### TiMo (R-3m): adjusting the pressure to reach a set mean nearest-neighbour distance

The task in this exercise is to find the pressure that brings the mean nearest-neighbour distance of TiMo (R-3m) to 2.664 Å, to within 0.001 Å, using r2SCAN as implemented in VASP. Calculations are available only at the following settings: 0, 1.5, 3 and 6 GPa.

At 1.5 GPa, the first result is 2.672 Å. The value so far is too high. Because pressure usually brings the atoms closer together, the next setting should lie on the side this indicates, so we try 3 GPa. It gives 2.664 Å. We have reached the target of 2.664 Å within the tolerance, so we stop.